Finding a crystal with a set ionisation energy among films that contain zinc

Among 9 films that contain zinc, we looked for an ionisation energy of 5.416 eV to within 0.040 eV, calculating one candidate at a time with PBEsol in GPAW. From earlier calculations we had the following values of band gap for the candidates.

```
candidate         crystal structure                   film  band gap (eV)
MgZn2CdO4(11-20)               P3m1                  6.6 Å          1.451
MgZn3O4(11-20)                 P3m1                  4.9 Å          1.886
ZnCdNCl(11-20)                  R3m                  5.2 Å          0.971
MgZnSe2(110)                  I-42d                  6.2 Å          2.326
Zn4SeS3(11-20)                 P3m1                  7.7 Å          2.472
ZnHgTeSe(11-20)                P3m1                  8.6 Å          1.146
Zn2SeO(110)                       –  8 Å, O at the surface          0.507
ZnSnP2(110)                   I-42d                  8.0 Å          0.625
MgZn2CdS4(11-20)               P3m1                  3.9 Å          2.893
```

Earlier results for films that contain zinc showed that those with a larger band gap mostly have a higher ionisation energy. This guided the choice of candidates. The first candidate was MgZnSe2(110), and its ionisation energy came out as 5.874 eV. Since the result was too high, we chose ZnHgTeSe(11-20), with a smaller band gap (1.146 eV). Its result was 5.441 eV. The result was within the tolerance, and the search ended with this crystal.